PET-OMat-S calculations in UPET locate the share of As replaced by Sb that gives Al3Ga4InAs8 (Pm) a bulk modulus of 60.51 GPa, within 0.80 GPa. The available runs cover 0, 12.5, 50, 75 and 100 % and no settings in between.

We start at 100 % and obtain 44.00 GPa. Because the first run sits at an end of the range and falls short, the search continues on the one remaining side. Setting 50 % follows and yields 50.75 GPa. Progress is in the right direction but insufficient, so we push on to 12.5 %. This gives 57.45 GPa. That moves toward the target but falls short, so we continue to 0 % and get 60.57 GPa. This is close enough to 60.51 GPa to meet the tolerance, so no further runs follow.